The question is which of 10 crystals that contain aluminium has a formation energy of -0.4175 eV/atom, within 0.0400 eV/atom. The formation energy is calculated with LDA in Quantum ESPRESSO, one candidate at a time.

Earlier calculations give the following volumes per atom for the candidates:

```
candidate          volume per atom (Å³)
AlGa2Cu3O6 (C2/m)                  10.3
TaAlWMo (F-43m)                    15.4
SrAl2H2 (P-3m1)                    15.4
AlCu2BSe4 (I-4)                    18.3
AlAgTe2 (I-42d)                    29.1
Al4Pt (Ccce)                       17.0
Al7Pd3 (Im-3m)                     16.1
YAlN2 (P-6m2)                      13.5
Al2CS (P3m1)                       15.0
GaAlP2 (P3m1)                      19.8
```

Among crystals that contain aluminium, a larger volume per atom has mostly gone together with a higher formation energy in earlier results, and we can use that to pick candidates. The calculation for Al7Pd3, the first candidate, gives -0.5957 eV/atom. That is too low, so the next candidate should have a larger volume per atom: AlCu2BSe4, with 18.3 Å³. It gives -0.3574 eV/atom. A straight line through the last two results puts the target at a volume per atom of about 17.7 Å³. Of the remaining candidates, Al4Pt comes nearest (17.0 Å³), and it gives -0.3934 eV/atom. So this crystal is the one, found after three runs.